# Searching among films with (11-20) faces for a crystal with a given electron affinity

I search 12 films with (11-20) faces for an electron affinity of 3.0 eV, allowing 0.1 eV. One candidate at a time, I compute the electron affinity with PW91 in GPAW. The geometries come from a prior relaxation with PBEsol. Earlier calculations give the band gap of each candidate, as listed below.

```json
[
  {"candidate": "AlGaInSb3(11-20)", "crystal structure": "P3m1", "film": "8.9 Å", "band gap (eV)": 0.74},
  {"candidate": "GaIn2As2P(11-20)", "crystal structure": "P3m1", "film": "8.3 Å", "band gap (eV)": 1.11},
  {"candidate": "GaInBP3(11-20)", "crystal structure": "P3m1", "film": "3.7 Å", "band gap (eV)": 1.68},
  {"candidate": "Ga2AsP(11-20)", "crystal structure": "R3m", "film": "3.9 Å", "band gap (eV)": 1.76},
  {"candidate": "GaInSb2(11-20)", "crystal structure": "R3m", "film": "8.9 Å", "band gap (eV)": 0.66},
  {"candidate": "ZnHgSeS(11-20)", "crystal structure": "P3m1", "film": "6.0 Å", "band gap (eV)": 1.64},
  {"candidate": "MgTiNi2Bi2(11-20)", "crystal structure": "R3m", "film": "4.3 Å", "band gap (eV)": 0.29},
  {"candidate": "LiTaO3(11-20)", "crystal structure": "R3c", "film": "5.1 Å", "band gap (eV)": 3.79},
  {"candidate": "ZnCd2Te3(11-20)", "crystal structure": "P3m1", "film": "4.5 Å", "band gap (eV)": 2.34},
  {"candidate": "Li2HCl(11-20)", "crystal structure": "R-3m", "film": "11.6 Å", "band gap (eV)": 3.65},
  {"candidate": "CdS(11-20)", "crystal structure": "wurtzite", "film": "10.3 Å", "band gap (eV)": 1.76},
  {"candidate": "In3AsP2(11-20)", "crystal structure": "P3m1", "film": "10.5 Å", "band gap (eV)": 0.97}
]
```

In earlier results for films with (11-20) faces, the electron affinity is mostly smaller when the band gap is larger. This tells me which candidate to try.

I begin with MgTiNi2Bi2(11-20) and get an electron affinity of 3.9 eV. The value is too high, so the next candidate is ZnHgSeS(11-20), with a larger band gap of 1.64 eV. It yields 4.2 eV. This is against the rule of thumb: ZnHgSeS(11-20) lies further from the target. Other factors besides the band gap matter, so I keep searching. To bring the value down I need a larger band gap, so I calculate Li2HCl(11-20) (3.65 eV) and find 1.8 eV. The straight line through the last two results crosses the target at a band gap of about 2.65 eV. I therefore calculate ZnCd2Te3(11-20) (2.34 eV), which gives 3.0 eV. This is the crystal I was looking for, found after four runs.